**Adjustment of pressure to reach a chosen band gap for Zn2SeS (P3m1)**

Calculations with HSE06 in the unnamed plane-wave code serve to establish the pressure at which Zn2SeS (P3m1) attains a band gap of 2.518 eV, within 0.009 eV. Before these calculations, all structures were relaxed with PBE. The available runs are restricted to the settings 0, 1, 2 and 3 GPa.

Starting at 0 GPa, the calculation returns 2.456 eV. Because the initial run was made at the extreme setting and its value was too low, the search could continue in one direction only. At 1 GPa the value is 2.521 eV. This meets the target: at 1 GPa, the result is 2.521 eV.